Finding a chosen formation energy in one of the crystals of space group Pm that contain nitrogen

Search over 14 crystals of space group Pm that contain nitrogen. Target formation energy: -0.9681 eV/atom within 0.0500 eV/atom. Each candidate is a separate PBEsol calculation in Quantum ESPRESSO.

Each candidate's mean atomic mass is known in advance:

| candidate | mean atomic mass (u) |
|---|---|
| Y3Sc2InN6 | 46.29 |
| Cs2Rb2IN | 96.28 |
| AlIn3PN3 | 55.55 |
| Sc3Al3GaBN8 | 25.53 |
| Zr4Nb2C3N3 | 52.40 |
| Cs2S3N2O3 | 43.80 |
| Ca12As3PN4 | 39.64 |
| NaLi3ScNbN4 | 23.77 |
| Ta2WMoCN | 111.28 |
| Si4GeSnN8 | 29.70 |
| ScAl3Ga4N8 | 32.30 |
| Sc2ZnSnN4 | 41.25 |
| In3P2N | 70.07 |
| AlGaIn6N8 | 56.11 |

For crystals of space group Pm that contain nitrogen, earlier results link mean atomic mass and formation energy. A higher mean atomic mass mostly means a higher formation energy. The next candidate is chosen on that basis. First: AlGaIn6N8. Result: -0.2273 eV/atom. Too high. So the next pick has a lower mean atomic mass. NaLi3ScNbN4, with 23.77 u, gives -0.9519 eV/atom. This is the crystal the search was for. The search ends.